Density of ZrHfO4 (Pmmn) as a function of biaxial strain in the (001) plane

Target: a density of 8.63 g/cm³ (tolerance 0.02 g/cm³) for ZrHfO4 (Pmmn), adjusted through the biaxial strain in the (001) plane. Method: PET-MAD-S 1.6, UPET. The computed settings are restricted to -3, -2, -1 and 0 %.

The initial calculation at 0 % yields 8.24 g/cm³. Because stretching a crystal usually lowers its density and the present value is too low, setting −1 % was taken next. It gave 8.37 g/cm³.

Drawing a straight line through the last two points places the target at about −3.0 %. The run at −3 %, the nearest available setting, gives 8.63 g/cm³. The result agrees with the target of 8.63 g/cm³ within the tolerance, so no further runs were made.

The complete set of runs, in the order performed, is given in the following table.

| strain (%) | density (g/cm³) |
|---|---|
| 0 | 8.24 |
| −1 | 8.37 |
| −3 | 8.63 |